Screening films that contain oxygen for a target electron affinity

The question was which of 9 films that contain oxygen had an electron affinity of 4.36 eV, within 0.09 eV. I calculated the electron affinity for one candidate at a time with PBEsol in VASP.

The table below lists the band gap of each candidate, taken from earlier calculations.

```
candidate      crystal structure                   film  band gap (eV)
ZrSiO4(110)                    –  9 Å, O at the surface          4.286
AgAsO2(001)                   C2                 18.9 Å          2.238
MgZn3O4(010)                  Cm                  4.9 Å          1.869
MgZnCdO3(010)                 Cm                  8.3 Å          1.308
In2O3(110)                  C2/m                 12.7 Å          0.937
HfTiO4(001)                 P2_1                 10.2 Å          2.491
ErTaO4(100)                I-4m2                  4.0 Å          0.599
NbGaO4(001)                 P2/c                  9.9 Å          2.567
LiInO2(11-20)               R-3m                  7.9 Å          1.438
```

For films that contain oxygen, a larger band gap had mostly gone with a smaller electron affinity in earlier results. I chose candidates with that in mind.

The search began with AgAsO2(001), for which I got 2.94 eV. The result fell short, so the next pick was In2O3(110), which has a smaller band gap (0.937 eV). That gave 5.08 eV. Joining the last two results with a straight line gave about 1.375 eV for the band gap needed. I picked LiInO2(11-20) (1.438 eV), the nearest one left, and got 3.93 eV. A straight line through the last two results put the target at a band gap of about 1.251 eV. Of the crystals left, MgZnCdO3(010) came nearest (1.308 eV), and it gave 4.35 eV. That was within the tolerance of the target, so this crystal was the one I was looking for.